At which strain along [0001] under uniaxial stress does the volume per atom of NbAl5 (P6_322) come to 15.911 Å³, within a tolerance of 0.009 Å³? To answer this, a series of AM05 calculations was run in VASP. Calculations are available only at -1.6, -0.8, 0, +0.8 and +1.6 %, so the answer can be given only in terms of these settings.

At 0 %, the initial run produces 15.955 Å³. The present value is too high. Given that stretching a crystal usually gives it more volume, the appropriate step is towards -0.8 %, and the run at that setting returned 15.915 Å³. With this value inside the tolerance, the search is complete, having taken two runs in total.